**Finding the number of layers that gives WSeS (P-3m1) a target band gap**

We ask at which number of layers the band gap of WSeS (P-3m1) reaches 1.83 eV, within 0.04 eV. We answer this with r2SCAN+D3(BJ) calculations in VASP 6.6.1. Calculations are available only at 1, 2, 3 and 4 layers.

We start at 3 layers. This gives 1.15 eV. This is below the target. We probe a second setting, 1 layer, to find the trend. The result is 1.84 eV. The search is complete after two runs, as this result lies within the tolerance.